For GeSnO4 (P2_1/c), we want to find the biaxial strain in the (001) plane at which the volume per atom comes to 10.793 Å³, within 0.010 Å³. We answer this with calculations using PBEsol in VASP 6.6.1. Only the following settings are open to us for calculations: -1, -0.5, 0, +0.5 and +1 %. Any answer must come from one of these.

As a starting point we choose +0.5 %, and the calculation gives 10.821 Å³. The value so far is too high. We know that stretching a crystal usually gives it more volume, so the next setting should lie on the side this points to. We try -0.5 %, which gives 10.687 Å³. Since the target is between what we found at -0.5 % and at +0.5 %, we next run at 0 %, which sits between these settings. The result is 10.753 Å³. The search ends without a matching setting. The target of 10.793 Å³ lies between the results for 0 % and +0.5 %, which are neighbouring settings, but neither result is within the tolerance. The closer of the two is +0.5 %, with 10.821 Å³. A straight line between the two results would reach the target at about +0.29 %.